Target effective hole mass: 0.33 mₑ, within 0.02 mₑ. Candidates: 15 crystals that contain zinc. Calculated one by one, mBJ, VASP 6.6.1. Structures were relaxed beforehand with a different method, PBEsol.

The table lists the band gap for each candidate. These values come from earlier calculations.

| candidate | structure | band gap (eV) |
|---|---|---|
| Zn3Cd2S5 | R3m | 2.98 |
| Mg3ZnS3O | Amm2 | 3.74 |
| MgZn3Se4 | P-43m | 3.03 |
| Zn2CdS3 | P3m1 | 2.97 |
| ZnCd2Se3 | I-4m2 | 2.12 |
| MgZnCd2S4 | P3m1 | 2.90 |
| Zn2CdSnO4 | Imm2 | 1.88 |
| CaMgZn4As4 | P2/m | 0.78 |
| MgZnHgS3 | P3m1 | 2.01 |
| Mg2Zn3CdSe6 | P3m1 | 2.51 |
| ZnCdC2O6 | R-3 | 5.84 |
| ZnCd4Te5 | R3m | 1.83 |
| Zn3CdS4 | P3m1 | 2.93 |
| ZnS | R3m | 3.84 |
| ZnSe | R3m | 2.89 |

We pick using a trend seen before in crystals that contain zinc. Those with a larger band gap mostly have a larger effective hole mass. The trend is not assumed beyond crystals that contain zinc.

Run 1 is MgZnCd2S4. Its effective hole mass comes out at 0.80 mₑ. The value is too high. With a smaller band gap of 1.83 eV, ZnCd4Te5 is next and gives 0.32 mₑ. That matches the target of 0.33 mₑ. This is the crystal we looked for.